Among 10 single layers, the workflow seeks one with an ionisation energy within 0.09 eV of 8.52 eV, calculating the ionisation energy with PBE+D3 in CP2K for one candidate at a time. All calculations use structures relaxed earlier with PBEsol.

Earlier calculations give the band gap of each candidate:

| candidate | band gap (eV) |
|---|---|
| GaS | 2.6 |
| Bi2Se3 | 0.9 |
| MgZnCl4 | 5.0 |
| MgCdCl4 | 4.4 |
| In2Se3 | 0.5 |
| GaSe | 2.1 |
| MgCuCl4 | 0.9 |
| CaMgCl4 | 5.7 |
| Sb2Se3 | 0.6 |
| MgHgCl4 | 2.9 |

Earlier results for single layers indicate that those with a larger band gap mostly have a higher ionisation energy, and the search uses this.

In2Se3 comes first and gives 6.25 eV. To raise the result, MgCdCl4 is tried, with a larger band gap of 4.4 eV. It gives 8.14 eV. The linear estimate from the last two results is a band gap of about 5.2 eV. The closest candidate left is MgZnCl4, at 5.0 eV, which gives 8.02 eV. Against the rule of thumb, MgZnCl4 moved the result away from the target. Band gap alone does not decide, and the search goes on. Next, with a larger band gap: CaMgCl4 (5.7 eV), giving 8.53 eV. This crystal is the match, found after four runs.